## A search among films that contain selenium for a given minimum direct gap: progress report

Which of the 10 films that contain selenium reaches a minimum direct gap of 2.853 eV, within 0.070 eV? We answer this by calculating candidates one at a time with PBE in the unnamed plane-wave code. Below are the values of mean nearest-neighbour distance for all candidates, as obtained in earlier calculations.

```
candidate             crystal structure    film  mean nearest-neighbour distance (Å)
Zn3Cd3TeSe3S2(10-10)               P31m  18.9 Å                               2.4627
CdHg2Te2Se(11-20)                  P3m1   4.6 Å                               2.7056
Pb2SeS(110)                        P4mm  18.4 Å                               2.8366
La4Se3N2(100)                      Pnnm   7.2 Å                               2.5658
MgZn3Se2S2(11-20)                  P3m1   4.0 Å                               2.3333
Sc2GeTe3Se(100)                    Imm2  14.5 Å                               2.7303
PbSeO3(001)                      P2_1/m  19.2 Å                               1.8841
ZnCd2Se2S(100)                    I-4m2   4.2 Å                               2.4475
Cd2Hg2SeS3(11-20)                  P3m1   6.4 Å                               2.5068
BeCdTeSe(11-20)                    P3m1  10.4 Å                               2.3673
```

Earlier results for films that contain selenium show that those with a larger mean nearest-neighbour distance mostly have a smaller minimum direct gap. We use this to guide the choice of candidates.

A first run for Cd2Hg2SeS3(11-20) yields 1.574 eV. That is too low, so the next candidate should have a smaller mean nearest-neighbour distance. We chose PbSeO3(001), whose mean nearest-neighbour distance is 1.8841 Å, and it gives 3.088 eV. The target lies lower, so we went to a crystal with a larger mean nearest-neighbour distance: BeCdTeSe(11-20), at 2.3673 Å, which gives 1.655 eV. Since the value is too low, we picked MgZn3Se2S2(11-20), which has a smaller mean nearest-neighbour distance of 2.3333 Å. The result is 2.856 eV. This crystal meets the target within the tolerance, so no further candidates were needed after four runs.